This search looks for the share of Sn replaced by Sb that brings the density of InAuSn (Amm2) to 9.675 g/cm³, with a tolerance of 0.010 g/cm³, using r2SCAN calculations run in VASP. The available settings for this search are 0, 25, 50, 75 and 100 %, so the answer has to be taken from these alone.

The first run, at 0 %, gives 9.749 g/cm³.

With the first run at the extreme setting and its value too high, there is no room to move outward. The search proceeds with 25 % and obtains 9.678 g/cm³.

This is within the tolerance, and the search ends with two runs in total.